## Screening crystals that contain calcium for a prescribed electronic permittivity

Among 14 crystals that contain calcium, one is to be found whose electronic permittivity equals 3.2 within a tolerance of 0.2. The candidates are calculated one after another, with PBEsol in VASP 6.6.1. The following values of the band gap are available from earlier calculations.

```
candidate    structure  band gap (eV)
Ca2AuBrO2         R-3m           2.79
Na2CaOF2        P4/mmm           2.18
Ca3ZrTi2O9       P-3m1           2.26
CaCu2O2       I4_1/amd           1.37
CaCu2SiSeS3         Cm           1.44
CaHfTiPbO6          Pm           2.70
CaZn3O4           R-3m           1.56
CaZn2SeS2         P3m1           1.57
CaSnB2O6           R-3           3.92
Ca3SeS2          P-3m1           1.93
CaSnO3             R-3           3.04
SrCaH4          Pmc2_1           2.83
CaZn2O3          I-4m2           1.42
K2CaF4          I4/mmm           5.96
```

The selection is guided by earlier results for crystals that contain calcium, in which a larger band gap mostly accompanies a lower electronic permittivity.

A first calculation is made for CaCu2O2, giving 6.8.

A value above the target calls for a crystal with a larger band gap. The choice falls on CaSnB2O6 (3.92 eV), which yields 3.3.

This crystal meets the target within the tolerance, and no further candidates are examined after two runs.